Finding a crystal with the wanted volume per atom among crystals of three elements

We search 14 crystals of three elements for one with a volume per atom of 22.0 Å³, within 0.7 Å³, and calculate each candidate in turn with SevenNet-l3i5 in SevenNet.

Below, each candidate comes with its known mean atomic mass.

| candidate | structure | mean atomic mass (u) |
|---|---|---|
| Ag2PbO2 | C2/c | 91.0 |
| Zn3Al2O6 | R3m | 31.5 |
| ScSbO4 | I-4 | 38.5 |
| FeSbO3 | R3m | 45.1 |
| AuReO4 | I4_1/a | 74.5 |
| CdPbS2 | R3m | 95.9 |
| Li5SbO5 | C2/m | 21.5 |
| AgBiO2 | P6_3/mmc | 87.2 |
| Ga4As3P | R3m | 66.8 |
| In2NiSn | P3m1 | 101.8 |
| ZrPd6Mo | Pmm2 | 103.2 |
| Al2Co3Cu3 | R-3m | 52.7 |
| ZrHfN2 | P4/nmm | 74.4 |
| Sc3InN4 | Pmmn | 38.2 |

Earlier results for crystals of three elements show that those with a higher mean atomic mass mostly have a larger volume per atom. We use this to guide the choice. First comes AgBiO2, with a result of 19.0 Å³. Since the value is too low, we try In2NiSn, which has a higher mean atomic mass (101.8 u). It gives 22.2 Å³. The search therefore ends with this crystal as the one we are looking for.